For SiO2 (rutile), which pressure gives a band gap of 8.23 eV, to within 0.02 eV? Calculations with G0W0@PBE, run in ABINIT, will tell us. Structural relaxation was done beforehand, with PBEsol. Calculations can only be run at the following settings: 0, 2.5, 5 and 7.5 GPa.

Starting at 0 GPa, we obtain 7.94 eV. At the extreme setting the value is too low. With no setting further out to try, the search has to continue on the opposite side, and 5 GPa is the next candidate. Its result is 8.24 eV. As this falls within the tolerance, we stop the search, having made two runs in total. If we interpolate between the runs, exactly 8.23 eV corresponds to about 4.83 GPa.